We look for a minimum optical phonon frequency of 172 cm⁻¹, within 3 cm⁻¹, among 9 crystals that contain cobalt. Each candidate is calculated in turn with LDA in VASP.

The table below gives the known mean atomic mass of each candidate.

```
candidate          mean atomic mass (u)
MnCo2 (CdI2 type)                  57.6
NbAlCo2 (P4/mmm)                   59.4
FeCoNiPt (P4mm)                    92.1
CoGe (P2_13)                       65.8
CoTe (NiAs type)                   93.3
TiTaCo6 (P4/mmm)                   72.8
CrCo2Si (Heusler)                  49.5
CoAg (WC type)                     83.4
AlCo2Pb2 (P-3m1)                  111.8
```

In previous results for crystals that contain cobalt, the minimum optical phonon frequency is mostly lower when the mean atomic mass is higher. That trend guides which candidate to try.

First calculated: TiTaCo6, giving 146 cm⁻¹. Below the target. Next is CoGe, with a mean atomic mass of 65.8 u, which is lower. The calculation gives 145 cm⁻¹. The result for CoGe moved away from the target, against the rule of thumb. So mean atomic mass alone does not settle it, and the search goes on. Since the value lies below the target, we take NbAlCo2, whose mean atomic mass is lower at 59.4 u. Its result is 171 cm⁻¹. The result is within the tolerance. This is the crystal we were searching for.